## The band gap of CrSe2 (P6_3/mmc) as a function of biaxial strain in the (0001) plane: locating a target value

We want to find the biaxial strain in the (0001) plane at which CrSe2 (P6_3/mmc) has a band gap of 0.415 eV, to within 0.030 eV. The calculations are done with r2SCAN+rVV10 in VASP 6.6.1. The runs can only be carried out at the following settings: -2, -1, 0, +1 and +2 %.

At -1 %, the first calculation gives 0.680 eV. Too high. To learn the direction, we make a second run at 0 %, which yields 0.548 eV.

The last two runs, joined by a straight line, point to roughly +1.0 %. At +1 %, the nearest setting available, the result is 0.426 eV. With this, the target of 0.415 eV is met within the tolerance, and the search stops.